Aim: to find which of 11 crystals that contain lead has a minimum direct gap of 4.066 eV, within 0.100 eV. The minimum direct gap is calculated with WC in FLEUR, one candidate at a time. The structures used here come from an earlier relaxation carried out with LDA.

The mean atomic mass of each candidate is already known and is listed below.

| candidate | mean atomic mass (u) |
|---|---|
| PbClF (half-Heusler) | 87.22 |
| CdPbS2 (P3m1) | 95.93 |
| CdPbTe2 (P3m1) | 143.70 |
| CsPbBr2F (P4/mmm) | 103.78 |
| CdPbS2 (P-4m2) | 95.93 |
| BaHf2PbO6 (Amm2) | 79.75 |
| CsPbIBr2 (P4/mmm) | 125.36 |
| PbF2 (fluorite) | 81.73 |
| Pb4Te2SeS (C2/m) | 149.38 |
| SnPbTe2 (R-3m) | 145.28 |
| CsPbBr2Cl (P4/mmm) | 107.07 |

The choice is guided by earlier results for crystals that contain lead: in most of them, a higher mean atomic mass is accompanied by a smaller minimum direct gap.

The search starts with PbF2, which gives 4.462 eV. Above target. Next: PbClF, higher mean atomic mass (87.22 u). Result: 4.091 eV. This crystal is therefore the one sought, and no further candidates are examined.